**Selection of a crystal with a given work function from a set of films that contain germanium**

Calculations with PBEsol in GPAW 26.7.0 are used to find, among 13 films that contain germanium, a crystal whose work function equals 4.69 eV to within 0.03 eV. Only one candidate is calculated at a time.

For each candidate, the mean nearest-neighbour distance has been obtained in earlier calculations. These values are collected in the table below.

```
candidate       crystal structure                    film  mean nearest-neighbour distance (Å)
CeNi2Ge2(100)              I4/mmm                   8.2 Å                                 2.44
Pt2SiGe(010)               Pmc2_1                   6.0 Å                                 2.37
CaGe2(10-10)               P6_3mc                  10.4 Å                                 2.64
MnCoGe(11-20)            P6_3/mmc                   4.0 Å                                 2.45
TaSiGe(001)                     –  8 Å, Ge at the surface                                 2.65
CoPtSiGe(100)                P2_1                   8.9 Å                                 2.34
Ge3Sn4(110)                  C2/m                   8.0 Å                                 2.79
ZrSiGe(110)                  F222                   6.6 Å                                 2.59
Ni2SiGe(110)                 Pmm2                   6.8 Å                                 2.33
Ti2WGe6(001)                 C222                   6.7 Å                                 2.63
FeGe2(101)                 I4/mcm                   5.6 Å                                 2.42
Hf3Ge2(100)                P4/mbm                   7.1 Å                                 2.69
WMoSi2Ge2(010)                  –  8 Å, Ge at the surface                                 2.60
```

In earlier results for films that contain germanium, the mean nearest-neighbour distance and the work function mostly change in opposite directions. This relation, limited to films that contain germanium, served as a guide in the search.

The calculation for FeGe2(101), chosen as the first candidate, gives 4.50 eV. A crystal with a smaller mean nearest-neighbour distance is required because the result lies below the target. CoPtSiGe(100), with a mean nearest-neighbour distance of 2.34 Å, is calculated next and gives 4.69 eV. This crystal is thus the one sought, and no further candidates were calculated. In total, two runs were made.